Tuning the Debye temperature of CdS (zinc blende) through the biaxial strain in the (001) plane

The Debye temperature of CdS (zinc blende) should come to 207.5 K, within 0.6 K. The question is which biaxial strain in the (001) plane achieves this, and PBEsol calculations in Quantum ESPRESSO settle it. The calculations could be run only at -3.6, -2.4, -1.2 and 0 %.

A first run at −1.2 % returns 216.7 K.

So far the value is too high. To learn which way to move, we also run at −3.6 %. That gives 207.6 K. That is within the tolerance, so the search ends here.